**LuGa3O6 (Cm): choosing the share of Ga replaced by Al to reach a given band gap**

This section determines the share of Ga replaced by Al at which LuGa3O6 (Cm) has a band gap of 2.11 eV, to within 0.09 eV, using PBE calculations in CP2K 2026.2. Only a fixed set of settings could be run, namely 0, 33.3, 66.7 and 100 %.

My first calculation was made at 33.3 % and gave 2.69 eV.

The value was too high. Since one run alone does not indicate the direction, a second run followed at 0 %, giving 2.07 eV. This is within the tolerance, so the search ended there after two runs.